## Searching crystals of space group Pm-3m for a wanted elastic constant C12

The question was which of 10 crystals of space group Pm-3m had an elastic constant C12 of 191 GPa, within 6 GPa. We calculated the elastic constant C12 one candidate at a time, with SevenNet-0 in SevenNet.

The table shows the mean nearest-neighbour distance of the candidates, as found in earlier calculations.

| candidate | mean nearest-neighbour distance (Å) |
|---|---|
| CoNi3Pt8 | 2.49 |
| Mn4N | 2.03 |
| Ba3GeO | 2.96 |
| Mn3PdN | 2.13 |
| Ca4Te3Se | 3.16 |
| Hf3AlC | 2.43 |
| Ba3InO | 3.00 |
| Sr3InO | 2.82 |
| V3CdN | 2.16 |
| Ca3InO | 2.64 |

The choice followed earlier results for crystals of space group Pm-3m. In these, the elastic constant C12 was mostly lower where the mean nearest-neighbour distance was larger.

We started with Hf3AlC. It gave 75 GPa.

The result was below the target. We chose Mn4N, whose mean nearest-neighbour distance was smaller at 2.03 Å. It gave 193 GPa.

This was the crystal we were looking for. The search stopped.